At what biaxial strain in the (110) plane does NbAs (I4_1md) reach a strain normal to the plane of 0.8 %, to within 0.1 %? To find out, we run PBEsol calculations in VASP at several settings. The settings available for a run are -2, -1, +1 and +2 %, and nothing in between.

Running at -1 % first, we obtain 0.4 %.

Running -2 % next gives 0.8 %. This setting was chosen because the value was too low and a crystal that is stretched in a plane usually gets thinner across it. Since the value is within the tolerance, the workflow stops at this point.